The question addressed here is which thickness of a film with (110) faces yields an electron affinity of 1.722 eV for LaSO (Cmce), within 0.004 eV. It is answered by PBE calculations in CP2K 2026.2. The crystal structures were relaxed beforehand with r2SCAN. Runs can be carried out at 5.4, 8, 10.7 and 13.4 Å and at no other settings.

The first calculation, at 13.4 Å, gives 1.697 eV.

A value that was too low was obtained at the extreme setting used first, so that only one side of the range was left to be searched. The calculation with 8 Å gave 1.723 eV.

The target value, 1.722 eV, is thus reached within the tolerance, and the search was stopped.